### Isotropic strain needed for a given volume per atom of MoP (P-6m2)

The question is at which isotropic strain the volume per atom of MoP (P-6m2) reaches 14.54 Å³, within 0.01 Å³. Calculations with PBEsol in the unnamed code answer it. Runs are available only at -2.21, -2.19, -0.37, 0, +0.94, +1, +1.02, +3.43 and +5.96 %.

The first run, at 0 %, gives 14.13 Å³. The last result was too low. The next setting was chosen on the side indicated by a known effect. That effect is that a stretched lattice has more volume per atom. With +0.94 %, the value is 14.54 Å³. The search finished after two runs. The last result is within the tolerance.